Which of 11 crystals of space group Pmn2_1 has a formation energy of -0.57 eV/atom, within 0.08 eV/atom? The formation energy is determined for one candidate at a time with the unnamed plane-wave code using r2SCAN+rVV10.

Previous calculations have established the mean nearest-neighbour distance for each candidate, and the table that follows gathers these results.

```
candidate  mean nearest-neighbour distance (Å)
NiIrSi2                                 2.3436
CdSO4                                   1.6049
WMoO6                                   1.7676
V2RuWO10                                1.7507
MgZnO2                                  1.9622
NiSnSb                                  2.5404
InHO2                                   1.4295
NiPdSi2                                 2.3321
Sn2SeS                                  2.6871
CuSnSb                                  2.5795
Ge2SeS                                  2.4788
```

Earlier results for crystals of space group Pmn2_1 show that those with a larger mean nearest-neighbour distance mostly have a higher formation energy, and this trend guided the choice of candidates. Calculated first, V2RuWO10 has a formation energy of -1.95 eV/atom. As the result falls short of the target, the search turns to a crystal with a larger mean nearest-neighbour distance, namely NiSnSb (2.5404 Å), and obtains -0.17 eV/atom. Drawing a straight line through the two most recent results places the target at a mean nearest-neighbour distance of roughly 2.3629 Å, which leads to NiIrSi2 (2.3436 Å) and a result of -0.64 eV/atom. With a result of -0.64 eV/atom, NiIrSi2 satisfies the target of -0.57 eV/atom, and the search ends after three runs.